In this exercise we ask at which pressure the band gap of Sr2HfTiO6 (P4/mmm) reaches 2.51 eV, within 0.01 eV. We answer it with PBE calculations in CP2K. Only the settings 0, 4, 8 and 12 GPa are open to us, so we work with these.

We start at 0 GPa. The result is 2.35 eV. We began at one end of the range and got a value below the target. The search can only continue in one direction now. Trying 8 GPa gives 2.46 eV.

Drawing a straight line through the last two points, we expect the target near 11.6 GPa. We run the closest setting, 12 GPa, and get 2.51 eV. This meets the target of 2.51 eV within the tolerance, which took three runs in all.